**BaPtSb (P-6m2): setting the lattice parameter a by share of Ba replaced by Sr**

At which share of Ba replaced by Sr does the lattice parameter a of BaPtSb (P-6m2) reach 4.5639 Å, within 0.0020 Å? Calculations with r2SCAN in the unnamed plane-wave code answer this. Sampling is restricted to 0, 33.3, 66.7 and 100 %, with nothing in between.

With 66.7 % as the starting point, the value is 4.5381 Å. That is too low, and one run does not show which way to go, so a second run follows at 100 %. It gives 4.5241 Å. A straight line through the last two runs reaches the target at about 5 %. The nearest available setting, 0 %, gives 4.5652 Å. This falls within the tolerance, so the search for 4.5639 Å ends with three runs.